# Which of the crystals of space group P-3m1 has the wanted elastic constant C12?

The task: find, among 9 crystals of space group P-3m1, a crystal whose elastic constant C12 is 33 GPa, within 1 GPa. Each candidate gets its own r2SCAN+D3(BJ) calculation in VASP. The table lists the formation energy of every candidate, taken from earlier calculations.

```
candidate  formation energy (eV/atom)
TaPtSe4                        -0.652
HfSeS                          -1.724
Zr2SeS3                        -1.793
Mg3P2                          -0.798
Mg3Sb2                         -0.479
ZrSeS                          -1.524
ZrSi3S8                        -0.883
Zr2Se3S                        -1.648
Zr3SiS8                        -1.483
```

Earlier results on crystals of space group P-3m1 point to a trend: where the formation energy is higher, the elastic constant C12 is mostly higher. This trend guides the choice.

First we calculate ZrSeS, which gives an elastic constant C12 of 26 GPa. The value is too low. Next comes Zr3SiS8, whose formation energy of -1.483 eV/atom is higher, and it gives 33 GPa. So this is the crystal we want. The search takes two runs in total.